# Which of the crystals of space group C2/c has the volume per atom we want

You wanted to know which of the 14 crystals of space group C2/c has a volume per atom of 36.518 Å³, within 0.700 Å³. Since the volume per atom has to be calculated for one candidate at a time, I ran them one after another with PET-OMat-S+D3(BJ) in UPET.

The table below lists the mean atomic mass of each candidate, which was already known.

| candidate | mean atomic mass (u) |
|---|---|
| SbO2 | 51.25 |
| VPO5 | 23.13 |
| CaSi2O5 | 22.03 |
| CaSn2O5 | 44.69 |
| Al2SiO5 | 20.26 |
| Sc2InN3 | 41.13 |
| CCl4 | 30.76 |
| ZrCl4 | 46.60 |
| NaGaSi2O6 | 24.49 |
| HfCl4 | 64.06 |
| SbS2 | 61.96 |
| GeSe2 | 76.86 |
| TiCl4 | 37.93 |
| CI4 | 103.92 |

Earlier results for crystals of space group C2/c show that those with a higher mean atomic mass mostly have a larger volume per atom, and I used this to guide the choice.

The first candidate was CaSi2O5, with a volume per atom of 10.131 Å³.

To bring the value up, the next candidate needed a higher mean atomic mass, so I took GeSe2 (76.86 u), which gave 28.307 Å³.

On a straight line through the previous two points the target falls at a mean atomic mass of about 101.63 u. Taking the nearest candidate left, CI4 (103.92 u), gave 36.665 Å³.

This is therefore the crystal the search was meant to find, reached after three runs.